### A search over crystals that contain aluminium for a given elastic constant C44

Which of 10 crystals that contain aluminium has an elastic constant C44 of 127.14 GPa, within 3.00 GPa? The elastic constant C44 is calculated for one candidate at a time, with PBEsol in the unnamed plane-wave code.

The table below lists the volume per atom of every candidate, taken from earlier calculations.

| candidate | structure | volume per atom (Å³) |
|---|---|---|
| Ti2Al5Ru | P4/mmm | 15.1 |
| NbAl3Ni2 | P4/mmm | 13.2 |
| Al3SiC2 | P6_3/mmc | 11.7 |
| AlRu2Mo | Heusler | 13.9 |
| Al6CoNiCu2 | P3m1 | 13.9 |
| Cr4AlGa | P4/nmm | 12.1 |
| GaAlP2 | P3m1 | 20.3 |
| Zn2AlAgTe4 | I-42m | 28.9 |
| AlGa4Co5 | P4/mmm | 11.4 |
| TiAl2Ir | I-4m2 | 14.5 |

Among crystals that contain aluminium, a larger volume per atom has mostly been found together with a lower elastic constant C44 in earlier results. The search makes use of this.

For TiAl2Ir, taken first, the result is 86.69 GPa.

This is too low, so a crystal with a smaller volume per atom is chosen next: AlGa4Co5, with a volume per atom of 11.4 Å³. It gives 129.27 GPa.

With this value the target of 127.14 GPa is met within the tolerance, and this crystal is taken as the one sought.